This search looks for a transverse speed of sound of 1.15 km/s, within 0.10 km/s, among 17 crystals of three elements. Each candidate is calculated in turn, using PET-OMAD-S in UPET.

Each candidate's mean atomic mass is already known. It is listed below.

| candidate | structure | mean atomic mass (u) |
|---|---|---|
| LiAsF6 | R-3 | 24.48 |
| Zr2Nb4C3 | C2/m | 65.57 |
| ZrVN | P4/nmm | 52.06 |
| Hg5Te4Se | R3m | 159.23 |
| LiHgP | half-Heusler | 79.50 |
| TaNbIr6 | Fm-3m | 178.40 |
| CoAsS | P2_13 | 55.30 |
| ScAl3N4 | Pm-3m | 22.74 |
| Ta5NbN6 | Pmm2 | 90.14 |
| Sr3CaSe4 | Pm-3m | 77.35 |
| Ru2SiGe | P3m1 | 75.71 |
| NbCoSb | half-Heusler | 91.20 |
| Al2SbAs | P-4m2 | 62.66 |
| YScN2 | Pmmn | 40.47 |
| CsLaSe2 | R-3m | 107.44 |
| Hf4CN3 | C2/c | 96.00 |
| LiAl2Ru | Heusler | 40.49 |

The search relies on a rule for crystals of three elements. From earlier results, those with a higher mean atomic mass mostly show a lower transverse speed of sound. We start with LiAsF6. It gives 2.18 km/s. Above the target, so we move to a higher mean atomic mass. CoAsS has 55.30 u and gives 3.96 km/s. The result for CoAsS does not follow the rule of thumb. So mean atomic mass does not explain everything. The search continues. We need to come down, so we try a higher mean atomic mass: CsLaSe2 at 107.44 u, which gives 1.67 km/s. The result is above the target. Next is Hg5Te4Se, whose mean atomic mass is higher, at 159.23 u. It gives 1.20 km/s. This crystal meets the target of 1.15 km/s. The search ends here.